Among 14 crystals that contain zinc, a crystal with a maximum atomic spin moment of 6.62 μB, within 0.20 μB, was sought. The maximum atomic spin moment was calculated for one candidate at a time with PBEsol in VASP 6.6.1.

Earlier calculations give the following values of the volume per atom for the candidates.

| candidate | structure | volume per atom (Å³) |
|---|---|---|
| Mn3Zn2Au | Cmmm | 13.805 |
| MgZn2CuO4 | Cm | 11.740 |
| Zn2CuAs2O8 | P-1 | 12.113 |
| Mn2Zn3Ni | P4/mmm | 12.339 |
| MnZnSe2 | P-6m2 | 22.566 |
| ZnCuSn2O6 | R3 | 11.243 |
| ErZnPb | half-Heusler | 24.499 |
| Zn2Ni5Cu | I4/mmm | 11.033 |
| Zn5NiO6 | P3m1 | 11.713 |
| Zn2NiO3 | Imm2 | 11.557 |
| EuZnCdP2 | P3m1 | 20.520 |
| Mn6ZnGaC2 | P4/mmm | 10.790 |
| ZnCdFe4O8 | F-43m | 10.975 |
| TbZn2Ge | Heusler | 18.172 |

For crystals that contain zinc, earlier results indicate that the maximum atomic spin moment tends to be larger when the volume per atom is larger. This was used to select the next candidate. The calculation for TbZn2Ge, taken first, yields 5.61 μB. Too low. Moving to a larger volume per atom, the next candidate is EuZnCdP2 (20.520 Å³), which yields 6.55 μB. With this result within the tolerance, the search is complete. It required two runs.